Looking through sheets that contain gallium for the band gap we are after

The search runs over 9 sheets that contain gallium. The target band gap is 0.911 eV, within 0.070 eV. One candidate at a time gets a PBE+D3(BJ) calculation in GPAW 26.7.0. We start from what earlier calculations give us. That is the mean nearest-neighbour distance of every candidate, listed below.

| candidate | form | mean nearest-neighbour distance (Å) |
|---|---|---|
| Ga8Se5S3 | 2 layers | 2.4114 |
| Ga2TeSe | parallel, Te over Ga | 2.5179 |
| Ga6TeSe5 | 2 layers | 2.4821 |
| GaInSe2 | turned 180°, Se over a hollow | 2.5715 |
| GaSb | single layer | 2.5589 |
| GaIn2Se4 | single layer | 2.5799 |
| GaIn5Se5S | single layer | 2.5796 |
| Ga3SeS2 | single layer | 2.3816 |
| GaTe | parallel, Te over Te | 2.5640 |

Earlier results give us a hint for sheets that contain gallium. Those with a larger mean nearest-neighbour distance mostly have a smaller band gap. We let this guide the choice.

We calculate Ga6TeSe5 first and get 1.322 eV. Above target. We go to GaSb, with its larger mean nearest-neighbour distance of 2.5589 Å, and get 0.000 eV. Draw a straight line through the last two results. It puts the target at a mean nearest-neighbour distance of about 2.5060 Å. Of the crystals left, Ga2TeSe comes nearest, at 2.5179 Å. It gives 0.938 eV. That is close enough to the target. This crystal is the one, and it took three runs to find.